Using VASP 6.6.1 with PBE, we screen 14 crystals that contain aluminium one by one for a formation energy of -0.56 eV/atom within 0.10 eV/atom.

From earlier calculations, the candidates have the following volumes per atom:

```
candidate	structure	volume per atom (Å³)
Na2Al2SiSn	P4mm	23.32
Dy8MnAl3	P6_3mc	25.83
NbAlO4	Cmmm	10.57
NaLiAl2S4	P3m1	22.00
ZrHfAlNi	F-43m	17.58
ZrAlAg2BO6	R3m	13.42
AlGa2InO6	P-3m1	11.06
Al5AsP4	R3m	21.37
AlBSbP	Pmm2	19.33
Al3GaSbAs3	R3m	25.18
Al2CuRh	Heusler	13.52
Ti2AlRuO6	R3	10.16
Al8CoCuPt2	Cmmm	16.78
LuYAl2O6	Pm	11.73
```

Among crystals that contain aluminium, a larger volume per atom has mostly gone with a higher formation energy in earlier results, and this guides the search.

1. The calculation begins with NbAlO4 and yields -2.79 eV/atom.
2. This is too low, so a crystal with a larger volume per atom follows: Al5AsP4 (21.37 Å³), giving -0.60 eV/atom.

This crystal fulfils the requirement, and the search is complete after two runs.